# Searching among single layers for a given electron affinity

This section searches 11 single layers for a crystal with an electron affinity of 4.019 eV, to within 0.090 eV. Each candidate in turn is calculated in GPAW 26.7.0 with PBEsol+D3(BJ). Before these calculations, all structures were relaxed with r2SCAN+D3(BJ).

The table that follows lists the band gap of each candidate, taken from earlier calculations.

| candidate | band gap (eV) |
|---|---|
| Sn3Se2S4 | 0.97 |
| GaIn5Se4S2 | 1.50 |
| Ge3Sb2O9 | 4.16 |
| CdCl2 | 4.05 |
| MgZnI4 | 2.31 |
| Bi2Se3 | 0.86 |
| As2Se3 | 0.67 |
| AsPO4 | 4.43 |
| CaMg2Cl6 | 5.49 |
| Bi2Te3 | 0.91 |
| SnS2 | 1.56 |

In the search that follows, one guide is the trend seen earlier for single layers: where the band gap is larger, the electron affinity is mostly smaller.

1. The first candidate is Sn3Se2S4, whose electron affinity comes out at 5.233 eV.
2. Being too high, the value points to a larger band gap. Accordingly, CdCl2 (4.05 eV) is calculated next, giving 3.965 eV.

Here the target of 4.019 eV is met, and the crystal in question has been found after two runs.